At which thickness of a film with (100) faces does the ionisation energy of SiO2 (rutile) come to 8.76 eV, within 0.01 eV? This is determined from WC calculations carried out in GPAW. The calculations were performed on structures relaxed beforehand with PBEsol. The available runs are restricted to 4.2, 6.3, 8.4 and 10.5 Å, and no intermediate settings can be computed.

The initial run is made at 8.4 Å and yields 8.53 eV. This is below the target. To establish which way the value changes, a second run is made at 10.5 Å, with the result 8.47 eV. As the previous step increased the distance from the target, the next run is made at 6.3 Å, on the opposite side, with the result 8.61 eV. The last step was in the correct direction but too small. A further step to 4.2 Å yields 8.76 eV. The target, 8.76 eV, is thus reached within the tolerance after four runs.